This section searches for the biaxial strain in the (001) plane at which Fe2MoB4 (Immm) has a mean nearest-neighbour distance of 1.9503 Å, within 0.0009 Å. The runs use r2SCAN in VASP 6.6.1. The data set covers -2, -1, 0, +1 and +2 % and no intermediate settings.

First, at +1 %: 1.9550 Å.

The value so far is too high. Since stretching a crystal usually moves its atoms apart, the next run uses 0 %, which gives 1.9504 Å. With the target of 1.9503 Å met within the tolerance, the search ends.